Screening films with (010) faces by electron affinity

We look for an electron affinity of 4.991 eV, within 0.060 eV, among 13 films with (010) faces. One crystal is calculated at a time. The method is r2SCAN, and the program is GPAW. Earlier calculations give the band gap for every candidate. They are listed here.

```
candidate,crystal structure,film,band gap (eV)
Al3Sb2As(010),Imm2,12.7 Å,0.986
SiSn(010),Imm2,"11.1 Å, H-capped",0.938
ZnCd2Te2Se(010),Imm2,4.4 Å,1.879
Al2In2BP5(010),Cm,3.8 Å,2.114
Al3AsPN(010),Imm2,3.7 Å,1.619
Cd3Te2Se(010),Imm2,20.2 Å,1.315
Y2O3(010),Pccn,18.2 Å,2.439
SiGe(010),Ama2,"11.1 Å, H-capped",1.346
LiInSe2(010),Pna2_1,8.4 Å,2.329
AlIn2P3(010),Cc,10.5 Å,1.857
Al4SbAs3(010),Cm,6.2 Å,0.515
Si2SnN4(010),P2_1/m,6.1 Å,0.984
Si3Sn(010),Fmm2,"9.6 Å, H-capped",0.957
```

Among films with (010) faces, a larger band gap usually goes with a smaller electron affinity. The search uses this to pick the next candidate.

1. For Si3Sn(010), the first candidate, the electron affinity is 3.673 eV.
2. The value is too low. The next crystal, Al4SbAs3(010), has a smaller band gap of 0.515 eV. The result is 4.961 eV.

The search ends with Al4SbAs3(010), at 4.961 eV. It took two runs.